## Reaching a target density of states near the Fermi level in RhO2 (rutile) by varying the thickness of a film with (100) faces

The task is to find the thickness of a film with (100) faces that brings the density of states near the Fermi level of RhO2 (rutile) to 0.879 states/eV per atom, within 0.010 states/eV per atom. Each run is a PBE calculation in VASP 6.6.1. Before these calculations, all structures had been relaxed with PBEsol. Runs are available only at 4.5, 6.7, 8.9 and 11.2 Å.

The search starts at 4.5 Å, which gives 1.064 states/eV per atom. The first run used an extreme setting. Its value is too high. Only settings on one side remain. The next run uses 8.9 Å. It gives 0.880 states/eV per atom. The result is close enough to 0.879 states/eV per atom. The search is complete after two runs.